Task: find, among 12 crystals that contain palladium, a crystal whose elastic constant C11 is 124.0 GPa (tolerance 4.0 GPa). Method: SevenNet-0, program: SevenNet 0.13.0, one candidate per run. The following table lists the volume per atom of each candidate, known from earlier calculations.

| candidate | structure | volume per atom (Å³) |
|---|---|---|
| NiPdSn2 | P-3m1 | 19.3 |
| CuPd | CsCl type | 13.7 |
| Pd3PtTe4 | P-3m1 | 22.4 |
| PdSe2 | Pa-3 | 20.3 |
| Pd3GePb2 | R-3m | 19.7 |
| NiPd3 | Cu3Au type | 14.4 |
| InAgAuPd | P3m1 | 21.3 |
| LiY3Zn2Pd2 | R-3m | 22.4 |
| LaCdCuPd | F-43m | 21.2 |
| AlPd | R-3m | 15.3 |
| CdPd | P4/mmm | 17.6 |
| PdIrGe | P4/nmm | 15.7 |

The choice is guided by earlier results for crystals that contain palladium: in these, a larger volume per atom mostly comes with a lower elastic constant C11.

For LaCdCuPd, the first candidate, the calculated elastic constant C11 is 95.5 GPa. To raise the result, NiPdSn2 is taken next, with a smaller volume per atom of 19.3 Å³. It gives 117.2 GPa. Too low, so a smaller volume per atom is chosen: CdPd, at 17.6 Å³. Result: 125.6 GPa. The result is within the tolerance, so this is the crystal that was looked for.